## The change in volume per atom of yttrium-doped crystals: locating a chosen value

One at a time, 13 yttrium-doped crystals are calculated with r2SCAN in VASP until one shows a change in volume per atom of 3.06 %, within 0.20 %. Listed below is the distance to the site's neighbours of each candidate, taken from earlier calculations.

| candidate | crystal structure | defect | mean distance to neighbours (Å) |
|---|---|---|---|
| RbLaS2 | R-3m | Y-doped, cell of 28 atoms | 2.8034 |
| MgO2 | Pa-3 | Y-doped, cell of 48 atoms | 2.2442 |
| LaAu | Cmcm | Y-doped, cell of 24 atoms | 3.1237 |
| Cu2ZnSnS4 | I-42m | Y-doped, cell of 32 atoms | 2.5791 |
| ScAl2 | cubic Laves | Y-doped, cell of 24 atoms | 3.2074 |
| Hf2Si3C5 | P3m1 | Y-doped, cell of 40 atoms | 2.2524 |
| Sc2TaNbO8 | P2 | Y-doped, cell of 24 atoms | 2.2462 |
| ZrCr2 | cubic Laves | Y-doped, cell of 24 atoms | 3.0087 |
| ZrHf2SnO8 | Pmmm | Y-doped, cell of 24 atoms | 2.2198 |
| LaCeO2 | R-3m | Y-doped, cell of 28 atoms | 2.3776 |
| ZrHfO4 | Pban | Y-doped, cell of 24 atoms | 2.2818 |
| HfIr3 | Cu3Au type | Y-doped, cell of 32 atoms | 2.8441 |
| ScP | rock salt | Y-doped, cell of 32 atoms | 2.7385 |

For yttrium-doped crystals, earlier results indicate that the change in volume per atom is mostly smaller where the distance to the site's neighbours is larger. The search uses this as a guide. The first candidate is Y-doped LaAu, and its change in volume per atom comes out as −1.20 %. Next, because the value is too low, comes Y-doped ZrHf2SnO8, whose distance to the site's neighbours of 2.2198 Å is smaller. Its result is 3.00 %. Since this is within the tolerance of the target value, this crystal is the one that was looked for, found after two runs.